I ask which of 10 crystals of space group P2_1/m that contain sulfur has a formation energy of -0.731 eV/atom, within 0.040 eV/atom, and calculate the formation energy for one candidate at a time with r2SCAN in the unnamed plane-wave code.

Earlier calculations give the following values of volume per atom for the candidates.

```
candidate  volume per atom (Å³)
InBiS2                     26.0
In3BiS6                    24.1
PbSO3                      14.7
LiSbS2                     22.0
ZrHfS4                     20.3
HfSnS4                     21.3
BaSO3                      16.4
Th2P2SeS                   22.6
GeSO3                      15.9
In6S7                      23.4
```

For crystals of space group P2_1/m that contain sulfur, earlier results show that a higher formation energy mostly comes with a larger volume per atom. This guides my choice among the candidates. For Th2P2SeS, the first candidate, the result is -1.709 eV/atom. The value falls short of the target. Next comes InBiS2, with a larger volume per atom of 26.0 Å³, and it gives -0.561 eV/atom. Since the result lies above the target, I choose a candidate with a smaller volume per atom. It is In3BiS6 (24.1 Å³), and the result is -0.677 eV/atom. A straight line through the last two results puts the target at a volume per atom of about 23.2 Å³. Of the candidates left, In6S7 comes nearest with 23.4 Å³, and it gives -0.727 eV/atom. This run settles the question. In6S7 has a value of -0.727 eV/atom.